The Debye temperature of crystals that contain tin: a targeted search

The question addressed here is which of 10 crystals that contain tin reaches a Debye temperature of 278.0 K, allowing a deviation of 9.0 K. Candidates were calculated singly with PET-MAD-S 1.6 in UPET 0.3.1. The table below lists the mean atomic mass of each candidate, which is already known.

\begin{tabular}{lr}
\hline
candidate & mean atomic mass (u) \\
\hline
Si4Ge5Sn (I-4m2) & 59 \\
Si3Sn (P-4m2) & 51 \\
CdAuSn2 (P-3m1) & 137 \\
SnPb2TeS2 (P3m1) & 121 \\
AuPdSn6Bi2 (P2) & 143 \\
Sn2SeS3 (R-3m) & 69 \\
CaSnTe2 (P4/mmm) & 103 \\
Au7Sn (Fm-3m) & 187 \\
WSn2O5 (C2/m) & 63 \\
SiGeSn2 (R3m) & 85 \\
\hline
\end{tabular}

In earlier results for crystals that contain tin, crystals with a higher mean atomic mass have mostly shown a lower Debye temperature. This observation is used to choose among the candidates.

The first candidate is Au7Sn, whose Debye temperature comes out as 118.2 K.

The value lies below the target. SnPb2TeS2, whose mean atomic mass is lower at 121 u, is therefore calculated next and gives 200.2 K.

The last two results define a straight line. It reaches the target at a mean atomic mass of about 58 u. Among those left, Si4Ge5Sn is closest, at 59 u, and gives 360.7 K.

Linear estimate from the last two results: a mean atomic mass of about 91 u. The closest remaining candidate is SiGeSn2, at 85 u. It gives 235.8 K.

Linear estimate from the last two points: target at a mean atomic mass of about 76 u. Closest remaining candidate: Sn2SeS3, at 69 u. Result: 271.8 K.

This crystal meets the target within the tolerance and is the one sought.